We determine the biaxial strain in the (001) plane at which Cu3Pd (Cu3Au type) attains a volume per atom of 11.90 Å³ to within 0.01 Å³, using MEAM in LAMMPS. Only the settings -2, -1, 0, +1 and +2 % are admissible for the calculations.

The search begins at 0 %, with a result of 12.05 Å³. -2 % is chosen next because the value is too high and stretching a crystal usually gives it more volume. This run gives 11.90 Å³. The result is close enough to the target of 11.90 Å³, so no further runs are needed.